Which of these 9 films that contain molybdenum has an ionisation energy of 4.60 eV, within 0.10 eV? The ionisation energy is calculated for one candidate at a time with PBE in the unnamed plane-wave code.

Earlier calculations give the band gap for each candidate:

```
candidate,crystal structure,film,band gap (eV)
MnMoO4(001),P2/c,5.0 Å,1.474
In2MoO6(001),P4_2/mnm,9.6 Å,1.424
MoPbO4(001),I4_1/a,6.2 Å,3.127
Ba2ZnMoO6(110),Fm-3m,5.8 Å,2.115
Cs2TlMoF6(110),Fm-3m,10.1 Å,0.688
Sr2NiMoO6(100),I4/m,5.6 Å,0.673
InMo3Te3(0001),P6_3/m,9.2 Å,0.174
ReMoTe2S2(110),Imm2,10.2 Å,0.202
SrMoO4(001),I4_1/a,9.1 Å,3.669
```

In earlier results for films that contain molybdenum, the ionisation energy was mostly higher where the band gap was larger. This helps decide which candidate to try.

1. For InMo3Te3(0001), the first candidate, the calculation gives 4.48 eV.
2. That is too low, so next is a crystal with a larger band gap. This is ReMoTe2S2(110), at 0.202 eV, and it gives 4.62 eV.

This crystal meets the target, and we stop.